### A target effective hole mass among crystals that contain tantalum

The search covers 13 crystals that contain tantalum and seeks an effective hole mass of 1.61 mₑ, within 0.08 mₑ. The effective hole mass of each candidate is calculated separately with LDA in the unnamed code.

For each candidate, the band gap is known from earlier calculations and is given below.

| candidate | structure | band gap (eV) |
|---|---|---|
| TaPb2BiO6 | Amm2 | 1.30 |
| Na2Li2TaNb3O12 | R3 | 3.18 |
| TaNbO5 | Pmc2_1 | 2.74 |
| LuTaO4 | P-4m2 | 2.01 |
| TaSn2BiO6 | I4/m | 1.04 |
| Ca2TaBiO6 | I4/m | 2.34 |
| Cs2RbTaS8 | I-42m | 0.78 |
| Cs2RbTaSe8 | I-42m | 0.50 |
| RbLiTaNbO6 | R3m | 2.39 |
| LuTaO4 | Pc | 3.58 |
| ScTaO4 | Cmmm | 2.59 |
| CsLiTaNbO6 | R3m | 2.52 |
| Na2Li2Ta3NbO12 | R3 | 3.30 |

Earlier results for crystals that contain tantalum show that those with a larger band gap mostly have a larger effective hole mass. This guides the choice of candidates.

Starting with ScTaO4, the effective hole mass is found to be 2.03 mₑ. This result is too high, so the next candidate has a smaller band gap: Ca2TaBiO6, with 2.34 eV. It gives 0.46 mₑ. A linear estimate from the last two results puts the target near a band gap of 2.52 eV. The nearest remaining candidate is CsLiTaNbO6 (2.52 eV), which yields 1.62 mₑ. With a value of 1.62 mₑ, CsLiTaNbO6 meets the target of 1.61 mₑ. The search took three runs.